This search targets an electron affinity of 4.91 eV (within 0.01 eV) for ZnO (zinc blende), varying the thickness of a film with (110) faces. All runs use PBEsol in VASP 6.6.1. Runs can be performed at 6.4, 8, 9.7 and 11.3 Å, but not at any intermediate setting.

Starting at 8 Å, we obtain 4.79 eV. The value is below the target. A second run at 6.4 Å is needed to find the direction, and gives 4.70 eV.

Since the value moved away from the target, we turn to 9.7 Å, which yields 4.91 eV. That result meets the target of 4.91 eV within the tolerance, and we stop after three runs.